This search looks among 8 crystals of space group Pmm2 that contain sulfur for a mean nearest-neighbour distance of 2.4361 Å within 0.0050 Å. Candidates are taken one by one, and each is calculated with optB88-vdW in CP2K 2026.2. The table gives the known mean atomic mass of every candidate.

```
candidate  mean atomic mass (u)
TaW2MoS8                  75.09
TaVS5                     56.03
V2WMoS8                   53.18
TiWMo2S8                  56.67
TiTa2MoS8                 63.52
Ta3VS10                   65.31
NbW3S8                    75.08
ReMo3S8                   60.88
```

Among crystals of space group Pmm2 that contain sulfur, a higher mean atomic mass has mostly gone with a larger mean nearest-neighbour distance in earlier results. This guides which candidate to try next.

First, V2WMoS8 is calculated, with a result of 2.3770 Å.

The result lies below the target, so we pick ReMo3S8, whose mean atomic mass of 60.88 u is higher. Its result is 2.4110 Å.

A linear estimate from the last two results places the target near a mean atomic mass of 66.56 u. The nearest remaining candidate is Ta3VS10 (65.31 u), which yields 2.3181 Å.

The result for Ta3VS10 moved away from the target, against the rule of thumb, so the mean atomic mass is not the only factor. We continue the search. Since the result is below the target, the next candidate should have a higher mean atomic mass. We choose TaW2MoS8 (75.09 u), which gives 2.4386 Å.

The result is within the tolerance, so this is the crystal we were looking for.